Finding a target maximum zone-centre phonon frequency without LO shift among crystals that contain tin

The aim was to find, among 11 crystals that contain tin, one whose maximum zone-centre phonon frequency without LO shift is 705.9 cm⁻¹ to within 30.0 cm⁻¹. I used MACE-MPA-0 in MACE and calculated one candidate at a time.

The following table shows, for every candidate, the volume per atom known from earlier calculations.

| candidate | volume per atom (Å³) |
|---|---|
| Zr6AlSnC2 (Fm-3m) | 18.684 |
| CuAu5Sn6 (P-3m1) | 23.108 |
| Al2CdSnO6 (P-6m2) | 12.773 |
| BaSnPb2O6 (P4/mmm) | 15.991 |
| Hf2SnO6 (C222) | 24.685 |
| HfTiSnPbO6 (F-43m) | 13.302 |
| CuPtSn2 (P-3m1) | 20.285 |
| CsSnBr3 (cubic perovskite) | 40.758 |
| Si2GeSnO8 (Cmmm) | 9.539 |
| Sr3TiSnO7 (I4mm) | 13.993 |
| AgAuPd2Sn2 (P3m1) | 18.563 |

I relied on a trend seen in earlier results for crystals that contain tin: where the volume per atom is larger, the maximum zone-centre phonon frequency without LO shift mostly falls.

I started with CsSnBr3, which gives 57.3 cm⁻¹.

The result lies below the target, so the next candidate was CuAu5Sn6, with a smaller volume per atom of 23.108 Å³. Its result is 186.3 cm⁻¹.

Too low, so I looked for a smaller volume per atom and took Si2GeSnO8 (9.539 Å³). The result is 870.1 cm⁻¹.

The linear estimate from the last two results is a volume per atom of about 12.797 Å³. Among the remaining crystals, Al2CdSnO6 with 12.773 Å³ is nearest, and its result is 705.5 cm⁻¹.

I therefore take this crystal as the answer to the search, after four runs in total.